**Searching among crystals that contain nitrogen for a chosen band gap**

The task is to find which of 15 crystals that contain nitrogen has a band gap of 4.77 eV, give or take 0.10 eV. Each candidate is calculated in turn with r2SCAN, using VASP. The atomic positions and cell shapes come from an earlier relaxation with PBEsol, a different method from the one used for the values themselves. To guide the choice, the table below gives the mean atomic mass of each candidate, which is known in advance.

```
candidate   structure  mean atomic mass (u)
Y2Sc3GaN6        P3m1                 38.87
Sr3AlN3        P6_3/m                 47.41
GaAlN2          I-42d                 31.18
Ga3As2N         I-4m2                 62.17
Ga6InSb5N2        R3m                 83.57
HfTi3C2N2        Pmm2                 46.77
ScAl5N6          P3m1                 21.99
YAl4InN6           Cm                 32.97
Nb2V2CN3         Cmmm                 42.72
AlBN2          Pmn2_1                 16.45
Na3PN2O6         Imm2                 18.66
Al2InN3        I4/mmm                 35.13
CrAlW2N2         P4mm                 79.11
Ta4Cr2N3         C2/m                 96.65
MoN            P6_3mc                 54.98
```

For crystals that contain nitrogen, earlier results suggest a useful rule: where the mean atomic mass is higher, the band gap is mostly smaller. This helps decide which candidate to try.

For ScAl5N6, tried first, the band gap is 3.45 eV. Too low, so we move to a lower mean atomic mass. The choice is AlBN2, whose mean atomic mass is 16.45 u, and its result is 4.72 eV. With this, the target of 4.77 eV is met within the tolerance, and the search among the crystals is over.